The minimum direct gap was to come to 1.9 eV, within 0.1 eV, for one of 11 crystals of four elements. The candidates were calculated singly with HSE03 in VASP 6.6.1. Before these calculations, the structures had been relaxed with r2SCAN.

Known values of the mean atomic mass for the candidates were as follows:

```
candidate           mean atomic mass (u)
MgH4Cl2O2 (C2/m)                    14.6
ZrHf2TiO8 (C222)                    52.0
BaSrPt2O6 (P-6m2)                   71.1
GaCuSeO (P3m1)                      57.1
BaZrGa2O6 (P4/mmm)                  46.4
Al3Ga2AsP4 (Imm2)                   41.9
MgGaInO4 (Imma)                     39.0
Zn4TeSe2S (Cm)                      72.4
YScIn2N4 (Cm)                       52.4
BaCaZr2O6 (Amm2)                    45.6
Zn2AgBO4 (I-42m)                    39.2
```

Previous results for crystals of four elements indicated that the minimum direct gap mostly fell as the mean atomic mass rose, those with a higher mean atomic mass having a smaller minimum direct gap. The search followed this. The calculation for BaCaZr2O6, taken first, gave 5.1 eV. This was too high, so a crystal with a higher mean atomic mass came next: Zn4TeSe2S, whose mean atomic mass was 72.4 u. It gave 1.9 eV. This one fell within the tolerance and was taken as the result of the search for 1.9 eV.